**Worked example: choosing from crystals of space group Pmm2 by volume per atom**

Which of 11 crystals of space group Pmm2 has a volume per atom of 11.41 Å³, to within 0.80 Å³? The volume per atom is calculated with SevenNet-0 in SevenNet, one candidate at a time.

Each candidate's mean atomic mass is available in advance, and the values are set out below.

| candidate | mean atomic mass (u) |
|---|---|
| MnCoNiPd | 69.75 |
| Sr2ZrTiO6 | 41.03 |
| In2CuAg4Pd | 103.89 |
| TaW2MoP4 | 96.06 |
| Hf3SnO8 | 65.18 |
| Li3Ag3Sn2 | 72.73 |
| ZnCdHg2Te4 | 136.17 |
| Al2InBSb2P2 | 60.63 |
| Zr2InAuO6 | 59.02 |
| SiGeSnPb | 106.66 |
| ScAlIn2N4 | 44.70 |

Previous results for crystals of space group Pmm2 suggest that a higher mean atomic mass generally accompanies a larger volume per atom. The choice of candidate is guided by this. The first candidate is TaW2MoP4, whose volume per atom comes out at 14.88 Å³. Too high, so a lower mean atomic mass is wanted. We take Li3Ag3Sn2 (72.73 u), which yields 18.47 Å³. This result for Li3Ag3Sn2 runs against the rule of thumb, showing that other things besides the mean atomic mass matter. The search continues. To bring the value down, we move to ScAlIn2N4, whose mean atomic mass of 44.70 u is lower. Its result is 11.68 Å³. That matches the target of 11.41 Å³, so this crystal is the one sought.